The task: find the strain along [11-20] under uniaxial stress that gives Lu8Te (P-62m) a volume per atom of 28.573 Å³, within 0.020 Å³. We calculate with PBE in the unnamed code. We restrict the search to the settings we can compute, which are -3, -2, -1 and 0 %.

The first run, at 0 %, gives 28.717 Å³. Here stretching a crystal usually gives it more volume. Our result is too high, so −1 % is the sensible next step. It yields 28.562 Å³. We are within the tolerance now, and the search stops after two runs.